Target: density of LaYSc2O6 (R32) equal to 5.476 g/cm³, tolerance 0.010 g/cm³. Variable: pressure. Method: SevenNet-0. Program: SevenNet. Runs are available only at the following settings: 0, 2, 4 and 8 GPa.

The initial calculation at 0 GPa yields 5.199 g/cm³. Because pressure raises the density, and the value obtained so far is too low, the search moves to 4 GPa. This run gives 5.341 g/cm³. The last two results, joined by a straight line, put the target near 7.8 GPa. The run is made at 8 GPa, the closest available setting, and gives 5.478 g/cm³. The result agrees with the target of 5.476 g/cm³ within the tolerance. The search is complete after three runs.

Each run described above appears below, ordered by time of execution.

```
pressure (GPa)  density (g/cm³)
0                         5.199
4                         5.341
8                         5.478
```